Number of layers and the work function of NbSe2 (P6_3/mmc): locating a target value

We want the work function of NbSe2 (P6_3/mmc) to be 5.724 eV, within 0.004 eV. The question is which number of layers gives this. Calculations with optB88-vdW in CP2K answer it. The crystal structures were relaxed beforehand with PBE+D3(BJ). Calculations are available only at 1, 2, 3 and 4 layers.

The first setting is 2 layers. The value there is 5.792 eV. We are too high, but one run cannot show the way. The next run is at 1 layer. It gives 5.726 eV. The target of 5.724 eV is reached within the tolerance. The search ends after two runs.